# Looking among crystals of space group P-4m2 for one with the wanted band gap

We want to find, among 15 crystals of space group P-4m2, one with a band gap of 0.999 eV, give or take 0.200 eV. I calculate the band gap with AM05 in SIESTA 5.4.2 for one candidate after the other. Here are the candidates with their mean atomic masses, which are known in advance:

```
candidate   mean atomic mass (u)
Zr3HfO8                     48.3
YTaO4                       55.6
AlInAs2                     72.9
SiGe2Pb                     95.1
Rb3K3Cu2O2                  53.3
In2SbP                      95.6
CdHgS2                      94.3
Ga2SbP                      73.0
Zr2SiGeO8                   34.3
TiGeO4                      30.7
Ge3Sn                       84.1
NaAgHgTe2                  117.3
Be2TeS                      44.4
Hg2SeS                     128.1
Al2GaInP4                   45.3
```

Earlier results for crystals of space group P-4m2 show that those with a higher mean atomic mass mostly have a smaller band gap, so I used that to guide the choice. I started with In2SbP, which gave 0.000 eV. The value is too low, so the next choice was Ga2SbP, whose mean atomic mass is lower at 73.0 u. It came out at 0.169 eV. That is too low, so the next candidate has a lower mean atomic mass: YTaO4, with 55.6 u. It gave 2.273 eV. Drawing a straight line through the last two results, the target should lie near a mean atomic mass of 66.1 u. The closest remaining candidate is AlInAs2 (72.9 u), which gave 0.760 eV. After four runs, the search has come up empty. Going by the results so far and the rule we used to steer it, the crystal we want should have a mean atomic mass between 55.6 u and 72.9 u, but none of the remaining candidates falls in that range. The closest we got was AlInAs2, at 0.760 eV.